At what biaxial strain in the (001) plane does the density of BaZr2PbO6 (I4mm) reach 6.961 g/cm³, to within 0.010 g/cm³? In this example we answer that question with PBEsol calculations in VASP. Only the following settings are available for the runs: -1.6, -0.8, 0, +0.8 and +1.6 %.

We begin at 0 %, which gives 7.101 g/cm³.
At the moment the value is too high. It helps to recall that stretching a crystal usually lowers its density. Following this, we choose +1.6 %, and the result is 6.954 g/cm³.
This is within the tolerance, so the search ends here.
An interpolation between the runs suggests that exactly 6.961 g/cm³ lies at about +1.524 %.